**Crystals that contain titanium with a desired longitudinal speed of sound**

This search identifies, among 10 crystals that contain titanium, a crystal whose longitudinal speed of sound equals 6.03 km/s within 0.10 km/s, calculating one candidate at a time (PET-OMAD-S, UPET). Each candidate's volume per atom, taken from earlier calculations, is listed in the table.

\begin{tabular}{lrr}
\hline
candidate & structure & volume per atom (Å³) \\
\hline
Ti3CN2 & C2/m & 9.460 \\
TiTaSi2Ge2 & F222 & 14.880 \\
TiZnCuAgS4 & I-4 & 19.616 \\
Hf2TiC2N & P-3m1 & 11.239 \\
Ti3TaSi4 & Pmmm & 14.559 \\
ZrHfTi2MoN5 & Cm & 10.409 \\
TiNbC2 & I4\_1/amd & 10.474 \\
TiNb2C3 & Immm & 10.658 \\
TiWN & P4/nmm & 11.806 \\
Zr2Ti3N5 & C2/m & 10.325 \\
\hline
\end{tabular}

The choice is guided by earlier results for crystals that contain titanium: those with a larger volume per atom mostly have a lower longitudinal speed of sound. The first candidate, Ti3CN2, gives 9.81 km/s. Too high. A larger volume per atom is needed, so TiTaSi2Ge2 (volume per atom 14.880 Å³) is calculated, giving 6.04 km/s. With this result, the crystal matching 6.03 km/s is found.